Screening of films that contain chlorine for a target value of ionisation energy

The aim is to identify which of 14 films that contain chlorine has an ionisation energy of 5.591 eV, within 0.100 eV. The ionisation energy is calculated for one candidate at a time with HSE06@PBE in GPAW. These calculations start from structures relaxed with a different method, PBEsol.

For each candidate, the band gap has been obtained in earlier calculations. These values are listed here.

```
candidate	crystal structure	film	band gap (eV)
BaSrCl4(101)	P4/mmm	12.3 Å	6.5
CsCl(110)	CsCl type	5.7 Å	5.6
Si4Cl(111)	–	13 Å, H-capped, Cl at the surface	1.5
Mg3H2Cl2F2(100)	–	7 Å, F at the surface	6.0
Li4NCl(11-20)	R-3m	7.2 Å	2.5
PbCl2(010)	Pnma	6.7 Å	3.6
K4NaCl5(001)	I4/m	9.2 Å	6.2
BaCSNCl(010)	P2_1/m	11.4 Å	5.2
CsBiClF5(11-20)	–	8 Å, Cl at the surface	3.8
Na2HCl(11-20)	R-3m	7.4 Å	4.3
SrCl2(111)	fluorite	12.0 Å	6.6
CsAgCl2(001)	–	11 Å, Ag at the surface	4.3
Si3Cl(0001)	–	10 Å, H-capped, Cl at the surface	1.4
LiCl(001)	rock salt	15.4 Å	7.1
```

In earlier results for films that contain chlorine, the band gap and the ionisation energy mostly rise together: a larger band gap goes with a higher ionisation energy. This trend is used in selecting the next candidate. The search begins with BaCSNCl(010), giving 6.283 eV. Since the value was above the target, Na2HCl(11-20) was tried next, with a smaller band gap of 4.3 eV. The result was 5.579 eV. The target of 5.591 eV is thereby met within the tolerance, and this crystal is identified as the one sought.